At which biaxial strain in the (10-10) plane does the volume per atom of Si4Ge (R3m) reach 20.768 Å³, within 0.040 Å³? I answer this with Tersoff calculations in LAMMPS. Runs are available at -1, 0, +1 and +2 % and at no other settings.

Starting at 0 %, I get 20.518 Å³.

My current result is too low, and stretching a crystal usually gives it more volume. I therefore chose +1 % and obtained 20.795 Å³. It matches the target of 20.768 Å³ within the tolerance. Search complete.